At which pressure does the lattice parameter c of Sc2AlInN4 (Imma) reach 6.2983 Å, within 0.0050 Å? Calculations with PBE in SIESTA answer this. Calculations are available only at the following settings: 0, 3, 6 and 9 GPa.

The search starts at 0 GPa, where the calculation gives 6.3643 Å.

The value so far is too high. Since pressure usually shortens the lattice parameters, the next setting lies on the side that corrects this, and it is 6 GPa. It gives 6.2977 Å.

With this result inside the tolerance, the search is complete. It took two runs.